Calculations with PET-OMat-S in UPET 0.3.1 were used to find the strain along [0001] under uniaxial stress at which WMoN2 (P6_3/mmc) attains a uniaxial stress of 4.79 GPa, within 0.90 GPa. Only the values -1.5, -0.75, +0.75 and +1.5 % can be sampled in the calculations.

The first run, at −1.5 %, gave −8.88 GPa. The result up to this point was too low. This, together with the fact that more stretching needs more tensile stress, led to −0.75 % being calculated next, and −4.17 GPa was obtained. A linear estimate from the last two runs places the target near +0.68 %. The run was made at +0.75 %, the closest setting available, and gave 5.25 GPa. With this, the target was reached to within the tolerance after three runs in total.

The table below gives every run in the sequence in which it was carried out.

| strain (%) | uniaxial stress (GPa) |
|---|---|
| −1.5 | −8.88 |
| −0.75 | −4.17 |
| 0.75 | 5.25 |